For HfSi2GeO8 (Imm2), the pressure is varied until the effective hole mass reaches 1.50 mₑ within 0.01 mₑ. All runs use PBEsol in GPAW 26.7.0. Calculations can be performed at 0, 5, 10 and 20 GPa only.

Starting at 5 GPa, the run returns 1.52 mₑ. The value is above the target, and the direction is not yet known. A second run is made at 0 GPa, giving 1.55 mₑ.

The last two runs define a straight line that meets the target at about 8.3 GPa. The nearest possible setting, 10 GPa, yields 1.50 mₑ. The result matches the target 1.50 mₑ within the tolerance, so no further runs are needed.